Finding the biaxial strain in the (0001) plane that gives Zn2SeS (P6_3mc) a chosen density

Here the task is to find the biaxial strain in the (0001) plane that brings the density of Zn2SeS (P6_3mc) to 4.53 g/cm³, with a tolerance of 0.01 g/cm³. The runs are done with PBE in VASP 6.6.1. Runs are possible at 0, +1, +2 and +3 %, and at no other settings.

The first run, at 0 %, gives 4.59 g/cm³. Since the value is too high and stretching a crystal usually lowers its density, I shift to +1 %. The result there is 4.53 g/cm³. This is close enough to the target of 4.53 g/cm³, and the search ends after two runs.